Task: find the strain along [001] under uniaxial stress at which the volume per atom of Sb2Se3 (Pnma) reaches 26.20 Å³, within 0.01 Å³. Calculations with PBE+D3(BJ) in VASP answer this. The available settings are limited to -1.5, -1, -0.5 and 0 %. No other values can be run.

Starting at 0 % gives 26.35 Å³. The value is too high. Since stretching a crystal usually gives it more volume, the next run uses −0.5 %, which gives 26.30 Å³. A linear estimate from the last two runs puts the target at about −1.50 %. The run at −1.5 %, the closest setting, gives 26.20 Å³. The result lies within the tolerance, and no further runs are needed.